Target: a minimum direct gap of 0.519 eV, within 0.100 eV, from a pool of 10 crystals that contain germanium. Each run covers one candidate, using r2SCAN in GPAW 26.7.0. Structural relaxation was done separately, with PBEsol.

Below, every candidate appears with its known mean atomic mass.

```json
[
  {"candidate": "Si2GeC3 (P3m1)", "mean atomic mass (u)": 27.5},
  {"candidate": "HfSi2GeO8 (Cmm2)", "mean atomic mass (u)": 36.3},
  {"candidate": "GeSn3Te4 (R3m)", "mean atomic mass (u)": 117.4},
  {"candidate": "Si2GeSnO8 (Cmm2)", "mean atomic mass (u)": 31.3},
  {"candidate": "HfGeO4 (Cmmm)", "mean atomic mass (u)": 52.5},
  {"candidate": "TaAlGe2O6 (Fm-3m)", "mean atomic mass (u)": 44.9},
  {"candidate": "KGaGeO4 (P6_3)", "mean atomic mass (u)": 35.1},
  {"candidate": "ZnGeSeC (I2_12_12_1)", "mean atomic mass (u)": 57.2},
  {"candidate": "Si7Ge (Amm2)", "mean atomic mass (u)": 33.7},
  {"candidate": "Au2GePbSe4 (I-4)", "mean atomic mass (u)": 123.7}
]
```

The choice is guided by earlier results for crystals that contain germanium: where the mean atomic mass is higher, the minimum direct gap is mostly smaller. We start with HfGeO4, which gives 2.215 eV. With the result too high, we turn to GeSn3Te4, which has a higher mean atomic mass (117.4 u). Result: 0.181 eV. Too low. Moving to a lower mean atomic mass, we try ZnGeSeC (57.2 u) and get 1.108 eV. A mean atomic mass between 57.2 u and 117.4 u is what the results so far and the search rule ask for. None of the untried candidates has one, so the search closes without a hit. The nearest value was 0.181 eV, for GeSn3Te4.